The goal is to find, among 14 crystals of the CsCl type, a crystal with a bulk modulus of 61 GPa. A deviation of 8 GPa is accepted. The bulk modulus of each candidate is computed separately with MACE-MPA-0 in MACE. Earlier calculations provide one volume per atom per candidate. The table lists these values.

| candidate | volume per atom (Å³) |
|---|---|
| BeCo | 8.65 |
| NbW | 17.05 |
| BeNi | 8.98 |
| ZnCu | 13.01 |
| ScAl | 19.56 |
| ZnAg | 16.09 |
| InRh | 16.97 |
| MgSc | 23.21 |
| MgAg | 18.50 |
| ZnAu | 16.16 |
| FeRu | 13.02 |
| YAu | 23.50 |
| TiAg | 17.78 |
| NbMo | 16.90 |

The choice of candidates follows a trend seen in earlier results for crystals of the CsCl type. In these, a larger volume per atom usually comes with a lower bulk modulus.

The search begins with BeCo, which gives a bulk modulus of 170 GPa.

The target is lower than this result. A candidate with a larger volume per atom is therefore chosen. ZnAg, at 16.09 Å³, gives 87 GPa.

From a linear estimate through the last two points, the target lies at a volume per atom of about 18.42 Å³. MgAg, at 18.50 Å³, comes closest and returns 58 GPa.

This matches the target of 61 GPa within the tolerance. It is the crystal that was sought.